Goal for CS2 (Pbcn): find the pressure at which its lattice parameter a reaches 5.901 Å, within 0.020 Å. We calculate this with HSE06+D3 in VASP. The available settings are limited to 0, 0.5, 1, 1.5 and 2 GPa, and the answer must be sought among these.

Starting point 1 GPa, result 5.767 Å. The value so far is too low. Since pressure usually shortens the lattice parameters, the next run uses 0 GPa, which gives 6.088 Å. Going by a linear estimate, about 0.58 GPa. The nearest setting is 0.5 GPa, giving 5.889 Å. That is within the tolerance, so the search stops here after three runs.